At which share of Ir replaced by Rh does Ir (fcc) reach a shear modulus of 226 GPa, within 3 GPa? We determine this by PBEsol calculations with VASP 6.6.1. For this question, only the settings 0, 25, 50, 75 and 100 % are open to us in the runs.

At 50 %, the first calculation gives 209 GPa. Too low. To learn the direction, we make a second run at 75 %, which yields 192 GPa.

The last two runs, joined by a straight line, point to roughly 25 %. At 25 %, the nearest setting available, the result is 225 GPa. Since this value is within the tolerance, we stop here, after three runs.